Which of 12 crystals of space group Cm had an effective hole mass of 0.25 mₑ, within 0.06 mₑ? We calculated one candidate after another with GLLB-SC in GPAW. All structures had first been relaxed with PBEsol. Values of band gap for all candidates were already available from earlier calculations:

| candidate | band gap (eV) |
|---|---|
| MgZn2Be2O5 | 4.548 |
| Zn2Cd2SeS3 | 2.297 |
| GaAlN2 | 4.656 |
| Ge5Te2Se2S | 0.534 |
| Ga5As3P2 | 1.735 |
| As2PN5 | 3.354 |
| Si5SnC6 | 1.876 |
| Zn5CdTeSeS4 | 1.900 |
| Cd3PbTe2Se2 | 1.568 |
| Cd6Te5Se | 1.288 |
| Cd6Te3SeS2 | 1.267 |
| Ge2SnC3 | 2.388 |

Among crystals of space group Cm, earlier results had shown that the effective hole mass was mostly larger where the band gap was larger. We used this to pick candidates. We started with Zn2Cd2SeS3, which gave 0.44 mₑ. Since the result was too high, we chose Si5SnC6, with a smaller band gap of 1.876 eV. It gave 0.55 mₑ. Si5SnC6 did not follow the rule of thumb, and its result moved away from the target. The band gap was clearly not all that mattered, and we kept going. Since the result was too high, we chose Cd6Te3SeS2, with a smaller band gap of 1.267 eV. It gave 0.29 mₑ. With this result the crystal was identified, and the search was complete.